At what biaxial strain in the (001) plane does Si3GeO8 (Pmmm) reach a band gap of 3.198 eV, to within 0.030 eV? Calculations with vdW-DF-cx in SIESTA answer this. Only the settings 0, +0.8, +1.6 and +2.4 % are available for runs.

The first run, at 0 %, gives 3.402 eV.

The first setting tried sits at the edge of the range, and the result was too high. Only settings on one side are left to try. +0.8 % comes next and yields 3.201 eV. That is close enough to the target of 3.198 eV, and the search stops after two runs.